### Biaxial strain in the (100) plane as a means of adjusting the in-plane stress of MgGeO3 (Cmcm)

The aim was to find the biaxial strain in the (100) plane that brings the in-plane stress of MgGeO3 (Cmcm) to -2.7 GPa, within 0.5 GPa. The calculations used r2SCAN in the unnamed plane-wave code. Calculations are available only at -1, -0.5, +0.5 and +1 %.

We started at +1 % and obtained 4.5 GPa. So far the result is too high. It is known that more stretching needs more tensile stress. The search therefore moves to -0.5 %. There the value is -2.4 GPa. This lies within the tolerance of the target value. No further runs are needed.